Calculations with PBE+U in VASP were used to find, among 11 crystals of space group Cm, one whose volume per atom is 10.2 Å³, within 0.3 Å³. One candidate was calculated at a time. Known values of the mean atomic mass for all candidates are listed below.

| candidate | mean atomic mass (u) |
|---|---|
| BaFe2O4 | 44.7 |
| Ga2Ni3O6 | 37.4 |
| Ta2MnFeO8 | 50.1 |
| Ba5CoPb3O12 | 74.2 |
| Co2SnPO7 | 34.5 |
| Ni4B3SbO10 | 30.5 |
| Sr4Mg3MnF16 | 32.6 |
| LiFe2P2O8 | 23.7 |
| Ti3FeAgO8 | 33.5 |
| LiNi2Rh3O8 | 40.1 |
| Cs4CrSbO5 | 71.4 |

Among crystals of space group Cm, earlier results indicate that the volume per atom is mostly larger where the mean atomic mass is higher. This served as a guide in the search.

The first calculation was done for Ga2Ni3O6 and gave a volume per atom of 11.4 Å³. The result exceeded the target, and Ti3FeAgO8, whose mean atomic mass was 33.5 u, was chosen for its lower mean atomic mass. It gave 11.6 Å³. Against the rule of thumb, Ti3FeAgO8 took the result further from the target. Evidently the mean atomic mass is not the only thing that matters, and the search went on. To bring the result down, Ni4B3SbO10 was taken next, as its mean atomic mass of 30.5 u is lower. It gave 10.4 Å³. This crystal is therefore the one that was looked for, and the search was ended there.